Screening films with (11-20) faces that contain tin by electron affinity

The search asks which of 12 films with (11-20) faces that contain tin has an electron affinity of 3.354 eV, within 0.050 eV. The electron affinity is calculated with PBE in CP2K 2026.2, one candidate at a time.

For each candidate, the band gap is already available from earlier calculations and is collected in the table that follows.

```
candidate           crystal structure             film  band gap (eV)
SnPbTeS(11-20)                    R3m            8.8 Å           0.96
Ge3Sn(11-20)                      R3m  4.2 Å, H-capped           1.57
Ge2SnPb3C2(11-20)                P3m1            4.1 Å           0.44
CdSnP2(11-20)                     R3m            8.5 Å           0.58
CaZrCu2Sn2(11-20)                 R3m            4.5 Å           0.24
SnPbSe2(11-20)                   R-3m            4.3 Å           1.30
SiSn2C(11-20)                    P3m1            3.9 Å           0.27
SiSnC2(11-20)                  P6_3mc            8.4 Å           0.35
Si3SnC4(11-20)                    R3m            6.4 Å           0.45
Si3Ge2Sn2C3(11-20)                R3m            3.6 Å           0.74
Si2Sn(11-20)                    P-3m1  4.1 Å, H-capped           2.05
SnPbTe2(11-20)                   R-3m            9.2 Å           0.78
```

Among films with (11-20) faces that contain tin, earlier results indicate that a larger band gap mostly goes with a smaller electron affinity, so the search was steered by the band gap of each candidate.

1. The first candidate is SnPbSe2(11-20), which gives 3.443 eV.
2. Being above the target, this calls for a larger band gap. The next candidate is therefore Ge3Sn(11-20), whose band gap of 1.57 eV leads to 3.386 eV.

This crystal is therefore the one the search was looking for, found after two runs.